**Tuning the volume per atom of ZrP2 (Pnma) by strain along [010] under uniaxial stress**

At which strain along [010] under uniaxial stress does the volume per atom of ZrP2 (Pnma) come to 17.07 Å³, within 0.01 Å³? The question is addressed by calculations with PBE, carried out in VASP. Runs can be carried out at 0, +1, +2 and +3 %, and at no other settings.

A first calculation is made at 0 % and gives 16.80 Å³.

As the result is too low and stretching a crystal usually gives it more volume, the search moves to +1 %. That run gives 16.89 Å³.

According to a linear estimate from the last two runs, the target lies at about +3.0 %. A run at the nearest available setting, +3 %, gives 17.08 Å³.

At +3 %, the result of 17.08 Å³ lies within the tolerance, so the search is complete after three runs.